**Setting the work function of WN (WC type) by adjustment of the thickness of a film with (11-20) faces**

We seek the thickness of a film with (11-20) faces at which WN (WC type) attains a work function of 4.270 eV, within 0.003 eV, using PBE calculations in SIESTA. Calculations are, however, available only at 4.3, 5.7, 7.2 and 8.6 Å, so the answer must be drawn from these settings alone.

The calculation at 5.7 Å returns 4.226 eV. The result lies below the target, but one run cannot indicate the direction to move. A second run at 4.3 Å gives 4.128 eV. The last step went the wrong way, so the next run is at 7.2 Å, on the other side. It gives 4.264 eV. The last step went in the right direction but not far enough, so the next run is at 8.6 Å, further on. It gives 4.271 eV. The result lies within the tolerance, so no further runs are needed.